Calculations with PBEsol in VASP 6.6.1 are performed on one candidate at a time to find which of 14 point defects in crystals that contain indium has a defect formation energy of 6.765 eV, within 0.300 eV. The following table lists the candidates together with their outward shift of the neighbours, taken from earlier calculations.

\begin{tabular}{lrrr}
\hline
candidate & crystal structure & defect & mean outward shift of neighbours (Å) \\
\hline
Ga3InSb4 & P-4m2 & Ga-on-In antisite, cell of 32 atoms & -0.13 \\
AlGa3In4N8 & P-4 & N vacancy (next to 1 Al, 2 Ga and 1 In), cell of 31 atoms & 0.02 \\
AlIn2N3 & P3m1 & N vacancy (next to 3 Al and 1 In), cell of 23 atoms & 0.05 \\
In2Bi & P6\_3/mmc & Bi vacancy, cell of 35 atoms & -0.06 \\
YIn3N4 & Pm-3m & N vacancy (next to 4 In and 2 Y), cell of 31 atoms & 0.03 \\
Ga2InN3 & P3m1 & N vacancy (site 3 of 6), cell of 35 atoms & -0.09 \\
Al2Ga3InP6 & Pmm2 & In-on-Ga antisite (site 2 of 2), cell of 24 atoms & 0.14 \\
Mg10InAs & Amm2 & As-on-Mg antisite (site 1 of 7), cell of 36 atoms & -0.06 \\
In2SeS & – & S-on-Se antisite, sheet, cell of 36 atoms & -0.02 \\
InAg5SnSb & Pmm2 & Sn-on-In antisite, cell of 32 atoms & 0.03 \\
Ga2InAsP2 & Cm & As vacancy, cell of 35 atoms & -0.18 \\
ScInN2 & P3m1 & In vacancy, cell of 35 atoms & 0.18 \\
YSc3In2N6 & Amm2 & N vacancy (next to 1 In and 5 Sc), cell of 23 atoms & 0.04 \\
InAlN2 & P3m1 & Al vacancy, cell of 35 atoms & 0.35 \\
\hline
\end{tabular}

Earlier results indicate that, within point defects in crystals that contain indium, the defect formation energy mostly rises with the outward shift of the neighbours: those with a larger outward shift of the neighbours have a higher defect formation energy. The search was directed on this basis.

The first candidate is the N vacancy in AlGa3In4N8, for which a defect formation energy of 3.030 eV is obtained. This result is too low, so a crystal with a larger outward shift of the neighbours is taken next: the In vacancy in ScInN2, with an outward shift of the neighbours of 0.18 Å. It gives 6.734 eV. This crystal is therefore the one that was sought, and the search was concluded after two runs.